At which pressure does the mean nearest-neighbour distance of V6As5P (P-62m) reach 2.403 Å, within 0.001 Å? We answer this with PBEsol calculations in GPAW. Only 0, 1.5, 3 and 6 GPa can be chosen as settings for a run.

The first run, at 0 GPa, gives 2.425 Å. The value so far is too high. Since pressure usually brings the atoms closer together, the next run uses 1.5 GPa, which gives 2.419 Å.

A linear estimate from the last two runs puts the target near 5.5 GPa. We run at 6 GPa, the closest available setting, and get 2.403 Å. This is close enough to 2.403 Å, so the search is complete after three runs.